Finding the biaxial strain in the (001) plane that gives TiAg (P4/nmm) a chosen c-axis Drude plasma energy

At what biaxial strain in the (001) plane does the c-axis Drude plasma energy of TiAg (P4/nmm) reach 2.912 eV, within 0.030 eV? Calculations with PBEsol in the unnamed code answer this. Only a limited set of settings is available. It consists of -1.5, 0, +1.5 and +3 %.

The search begins at 0 %, with a result of 3.538 eV.

The result is too high. One run says nothing about direction. So +1.5 % is tried. The result is 3.139 eV.

A straight line through the last two runs reaches the target near +2.4 %. The closest available setting is +3 %. It gives 2.932 eV.

That is close enough to 2.912 eV. The search stops after three runs.